We search for the biaxial strain in the (0001) plane that brings the in-plane stress of NbMnAs2 (P-3m1) to 1.588 GPa within 0.100 GPa, using PBEsol in GPAW. We can run calculations only at -2, -1, +1 and +2 %.

The first run, at +2 %, gives 1.878 GPa. The current result is too high, and more stretching needs more tensile stress. The search therefore tries −1 % next and obtains −1.400 GPa. The target lies between the results at −1 % and +2 %, so the next run uses +1 %, between them. It gives 1.180 GPa. The search ends without a match. Settings +1 % and +2 % are neighbours and bracket the target of 1.588 GPa, yet both results fall outside the tolerance. Setting +2 % comes closest with 1.878 GPa. Linear interpolation between the two places the target at about +1.6 %.